**Selecting among crystals that contain calcium by elastic constant C12**

We look for a crystal with an elastic constant C12 of 85.8 GPa, within 2.0 GPa, among 14 crystals that contain calcium. Candidates are calculated one at a time with rigid-ion Morse, using LAMMPS 22 Jul 2025. Previous calculations provide the volume per atom for all candidates, summarised here.

```
candidate	structure	volume per atom (Å³)
Ba2CaSn3O9	P-3m1	13.7
Ca4ZnO5	I4/mmm	12.9
CaZn3O4	R-3m	10.1
SrCaO2	P-3m1	15.3
SrCaTi2O6	Fm-3m	11.7
CaTi2ZnO6	P4/mmm	11.3
Ca3Zn2O5	R-3m	11.7
BaCaSn2O6	P4mm	13.5
CaZn2O3	P3m1	13.8
Ba7CaZr8O24	Pm-3m	14.7
BaCaTiO4	I4mm	14.0
SrCaZr2O6	P4/mmm	14.2
CaZrAl2O6	P4/mmm	9.8
Ca3TiCoO6	R-3c	12.2
```

Among crystals that contain calcium, a larger volume per atom has mostly gone together with a lower elastic constant C12 in earlier results, and the search uses this to choose the next candidate.

1. We start with Ca3Zn2O5, which gives 113.3 GPa.
2. The result is above the target. We therefore move to a crystal with a larger volume per atom, namely Ca4ZnO5 (12.9 Å³), which gives 106.0 GPa.
3. That is too high. A candidate with a larger volume per atom is needed, so BaCaTiO4 (14.0 Å³) comes next and gives 77.4 GPa.
4. A linear estimate puts the target at a volume per atom of about 13.7 Å³. Of the remaining crystals, Ba2CaSn3O9 comes closest with 13.7 Å³, and its calculation gives 94.2 GPa.
5. This is too high, so the next candidate has a larger volume per atom: CaZn2O3, whose volume per atom is 13.8 Å³. It gives 86.9 GPa.

That value is close enough to 85.8 GPa, so this crystal is the one sought, found after five runs.